# Matching a target minimum direct gap within crystals of three elements

We calculate the minimum direct gap of 12 crystals of three elements one by one with SOGGA11-X in VASP until one reaches 3.4 eV within 0.1 eV. We relax the crystal structures with r2SCAN before these calculations. For every candidate, the mean atomic mass is known in advance. The table lists it.

| candidate | mean atomic mass (u) |
|---|---|
| Ga4AsP3 (P-43m) | 55.84 |
| Ga4SbP3 (P-43m) | 61.70 |
| YAgO2 (P6_3/mmc) | 57.19 |
| HfSnS4 (I-4) | 70.91 |
| TiSnS4 (I-4) | 49.14 |
| SrPdTe (I4_1md) | 107.21 |
| Ga4BiP3 (P-43m) | 72.60 |
| SrZn2P2 (P-3m1) | 56.07 |
| SrZn2N2 (P-3m1) | 49.28 |
| SrZn2As2 (P-3m1) | 73.64 |
| ZrSnS4 (I-4) | 56.36 |
| BaPdTe (I4_1md) | 123.78 |

The choice follows a trend from earlier results for crystals of three elements: where the mean atomic mass is higher, the minimum direct gap is mostly smaller.

First we calculate Ga4BiP3 and obtain 2.2 eV. To bring the value up, we take SrZn2N2, a crystal with a lower mean atomic mass of 49.28 u. The result is 3.4 eV. This is the crystal in question, and the search ends after two runs.